In this exercise, the formation energy of 10 crystals of space group P321 that contain oxygen is calculated one at a time with PBEsol in Quantum ESPRESSO until one comes within 0.060 eV/atom of -2.657 eV/atom.

Earlier calculations give the mean nearest-neighbour distance of each candidate, listed in the table below.

| candidate | mean nearest-neighbour distance (Å) |
|---|---|
| CaH12Cl2O6 | 1.17 |
| Si3GeO8 | 1.64 |
| Zr3Hf3O2 | 2.24 |
| Ba3NbGa3Si2O14 | 1.86 |
| CaH12I2O6 | 1.21 |
| CaH12Br2O6 | 1.19 |
| SiGeO4 | 1.67 |
| Na2TeO3 | 2.07 |
| Ba3VGa3Si2O14 | 1.85 |
| Ba3TaGa3Si2O14 | 1.86 |

To pick the next candidate, we use a trend seen in earlier results for crystals of space group P321 that contain oxygen: a larger mean nearest-neighbour distance mostly comes with a lower formation energy. The search begins with Ba3TaGa3Si2O14, whose formation energy is -2.730 eV/atom. Too low. A smaller mean nearest-neighbour distance is needed, so Ba3VGa3Si2O14 (1.85 Å) is next, giving -2.616 eV/atom. The search among the candidates therefore ends with this crystal, whose result lies within the tolerance.